Among 13 films that contain gallium, we seek an ionisation energy of 5.531 eV, within 0.060 eV. Each trial is one LDA calculation in GPAW 26.7.0. The structures had been relaxed beforehand with a different method, r2SCAN.

From earlier calculations, the candidates have the following values of band gap.

| candidate | crystal structure | film | band gap (eV) |
|---|---|---|---|
| MgScGa(110) | half-Heusler | 9.0 Å | 0.2 |
| Ga3Sb2P(100) | Imm2 | 8.3 Å | 0.8 |
| GaAlN2(11-20) | P3m1 | 6.3 Å | 2.3 |
| GaBN2(11-20) | P3m1 | 7.2 Å | 2.0 |
| Ga2Te5(100) | I4/m | 7.9 Å | 1.2 |
| AlGaInP3(010) | Cm | 7.9 Å | 1.3 |
| SrAl2GaAs(11-20) | P3m1 | 4.2 Å | 0.7 |
| Ga2InSbAs2(11-20) | P3m1 | 8.5 Å | 0.8 |
| Ga5As4P(100) | Imm2 | 6.0 Å | 0.3 |
| GaSb(110) | zinc blende | 13.0 Å | 0.4 |
| GaInP2(11-20) | R3m | 10.0 Å | 1.0 |
| AlGa2Sb2As(11-20) | P3m1 | 4.2 Å | 1.3 |
| Ga3In3Sb2As4(010) | Cm | 19.2 Å | 0.2 |

Use the trend found earlier for films that contain gallium: a larger band gap mostly means a higher ionisation energy. First, Ga3In3Sb2As4(010). Its ionisation energy comes out as 4.647 eV. Too low, so the next pick has a larger band gap: Ga2Te5(100), 1.2 eV, giving 5.574 eV. Its value matches 5.531 eV within the tolerance, so this is the crystal looked for.